Target: band gap = 0.98 eV ± 0.05 eV. Candidates: 12 crystals of space group Cm. Method: r2SCAN+D3(BJ) in GPAW, one candidate per run. For every candidate the mean atomic mass is available in advance:

| candidate | mean atomic mass (u) |
|---|---|
| Hf3Te2Se3S | 117.74 |
| AlB4P2N3 | 17.42 |
| BiSb3Te2Se4 | 114.53 |
| BiSbSe3 | 113.53 |
| NbWSe4 | 98.77 |
| BiSb3S6 | 76.66 |
| Ga4TeSe3 | 80.43 |
| Pt2Se3S | 109.86 |
| WMoSe3S | 91.46 |
| WMo3S8 | 60.68 |
| Pt4Te3Se4S | 125.92 |
| Ga4SeS3 | 56.76 |

For crystals of space group Cm, earlier results indicate that the band gap is mostly smaller where the mean atomic mass is higher. The search uses this as a guide.

The first run, on BiSbSe3, yields 0.40 eV.

The value is below the target, which calls for a lower mean atomic mass. Ga4TeSe3, at 80.43 u, gives 1.16 eV.

A linear estimate gives about 88.27 u for the mean atomic mass required. Among the candidates not yet calculated, WMoSe3S is closest at 91.46 u. Its result is 0.98 eV.

With this result the crystal matches the target of 0.98 eV within the tolerance, and the search stops.